Question: which of 10 crystals of space group I4mm has a basal-plane product of resistivity and mean free path of 9.021 ×10⁻¹⁶ Ω m², within 0.200 ×10⁻¹⁶ Ω m²? The basal-plane product of resistivity and mean free path is calculated with PBE in VASP, one candidate at a time.

The table below gives the Fermi velocity of every candidate. These values come from earlier calculations.

\begin{tabular}{lr}
\hline
candidate & mean Fermi velocity (×10⁵ m/s) \\
\hline
SnAs & 12.69 \\
TaNbMo & 4.98 \\
CoCuRu & 2.86 \\
CoNiCu & 3.08 \\
TaWMo & 7.96 \\
WSiGe & 4.77 \\
SnP & 13.00 \\
CoCuPt & 3.26 \\
CoNiPt & 3.06 \\
SnSb & 11.83 \\
\hline
\end{tabular}

Trend for crystals of space group I4mm: higher Fermi velocity, mostly larger basal-plane product of resistivity and mean free path. Used to guide the search. First candidate: SnSb, with 9.802 ×10⁻¹⁶ Ω m². Above the target. A lower Fermi velocity is needed, so TaWMo comes next, with 7.96 ×10⁵ m/s. Its result is 9.188 ×10⁻¹⁶ Ω m². That matches 9.021 ×10⁻¹⁶ Ω m². Search done after two runs.